# Picking a crystal with a set transverse speed of sound from crystals that contain tellurium

Which of these 16 crystals that contain tellurium has a transverse speed of sound of 2.60 km/s, give or take 0.05 km/s? One candidate at a time, r2SCAN+rVV10 calculations in VASP answer that.

Each candidate's mean atomic mass is already available and listed here.

| candidate | structure | mean atomic mass (u) |
|---|---|---|
| HgTe | zinc blende | 164.1 |
| Cd3Te2Se | P-3m1 | 111.9 |
| ScTe | NiAs type | 86.3 |
| PtTeSe | P3m1 | 133.9 |
| CdTe | wurtzite | 120.0 |
| Ge3Te2Se | P3m1 | 92.0 |
| HgCdTe2 | P4/mmm | 142.1 |
| Tl2Te5 | I4/m | 149.5 |
| MgSnTe2 | P4/mmm | 99.6 |
| HgTe | wurtzite | 164.1 |
| HgPbTe2 | P4/mmm | 165.7 |
| EuTe | rock salt | 139.8 |
| PbTe | rock salt | 167.4 |
| Sn3Te2Se | P-3m1 | 115.1 |
| VTe2 | Pa-3 | 102.0 |
| MgCdHgTe3 | P3m1 | 120.0 |

Among crystals that contain tellurium, a higher mean atomic mass mostly goes with a lower transverse speed of sound, at least in earlier results. That is a useful guide here.

First up is Sn3Te2Se, which gives 2.22 km/s.

Too low. Moving to a lower mean atomic mass, the next candidate is Ge3Te2Se at 92.0 u, giving 2.13 km/s.

Here Ge3Te2Se breaks the rule of thumb, moving away from the target, so more than mean atomic mass matters. To bring the value up, ScTe is next, as its mean atomic mass is lower (86.3 u). The result is 2.63 km/s.

It falls within the tolerance, so the crystal has been found.